Finding the pressure that gave Sr2HfTiO6 (P4/mmm) a set volume per atom

Aim of this series: the pressure giving Sr2HfTiO6 (P4/mmm) a volume per atom of 12.09 Å³ within 0.04 Å³, found from runs with PBEsol in Quantum ESPRESSO. Only the settings 0, 3, 6 and 12 GPa were available for runs.

The first run, at 0 GPa, gave 12.81 Å³. The value so far was too high. Since pressure lowers the volume per atom, the next run used 6 GPa, on the side this pointed to, and gave 12.42 Å³. Fitting a straight line to the last two runs gave about 11.1 GPa. The closest setting on hand, 12 GPa, was run next and gave 12.08 Å³. This result was close enough to the target of 12.09 Å³, within the tolerance, and the search was finished.